We sought, among 10 crystals that contain gold, one with a Debye temperature of 218.05 K, within 4.00 K. The Debye temperature was calculated for one candidate at a time, using EAM in LAMMPS 22 Jul 2025. For each candidate, the table below lists the mean nearest-neighbour distance from earlier calculations.

```
candidate           mean nearest-neighbour distance (Å)
Co3Au (Cu3Au type)                                2.613
FeNiAu2 (P4/mmm)                                  2.687
FeCoAuPd (Pmmm)                                   2.662
CuAu (P4/mmm)                                     2.708
FeNi2Au (R-3m)                                    2.548
Ag3Au2 (R-3m)                                     2.864
Fe2CoAu (Pmmm)                                    2.544
Ag2Au7 (P-31m)                                    2.859
Au3Pd (P-6m2)                                     2.829
Au3Pd5 (I4/mmm)                                   2.800
```

Earlier results for crystals that contain gold show that those with a larger mean nearest-neighbour distance mostly have a lower Debye temperature, and this trend guided the choice of candidates.

For Ag3Au2, the first candidate, the calculated Debye temperature is 200.39 K.

With the value below the target, we turned to Au3Pd5, whose mean nearest-neighbour distance is smaller at 2.800 Å, giving 218.22 K.

With this result within the tolerance, the crystal meets the target of 218.05 K, and no further candidates were examined.